There are 9 crystals of space group C2/m that contain oxygen to choose from. We want one with a density of 6.6 g/cm³, give or take 0.1 g/cm³. We calculate one candidate at a time with PBEsol in VASP 6.6.1. We already know the mean atomic mass for all candidates. The table shows these values.

| candidate | mean atomic mass (u) |
|---|---|
| Zr2HfTiO8 | 44.7 |
| Hf2Al2O7 | 47.5 |
| LaTaPb2O6 | 83.0 |
| Y2Si2O7 | 31.5 |
| HfSiGe2O8 | 40.0 |
| ZrWN2O2 | 55.8 |
| TiZnO3 | 32.2 |
| Tl2CO3 | 78.1 |
| Ca2LaTaO6 | 49.6 |

The choice was guided by earlier results for crystals of space group C2/m that contain oxygen. In that group, those with a higher mean atomic mass mostly have a higher density. The search begins with LaTaPb2O6. Its density is 9.0 g/cm³. That value is too high. We move to a lower mean atomic mass and take ZrWN2O2, whose mean atomic mass is 55.8 u. The result is 6.7 g/cm³. With 6.7 g/cm³, ZrWN2O2 meets the target. The search took two runs in total.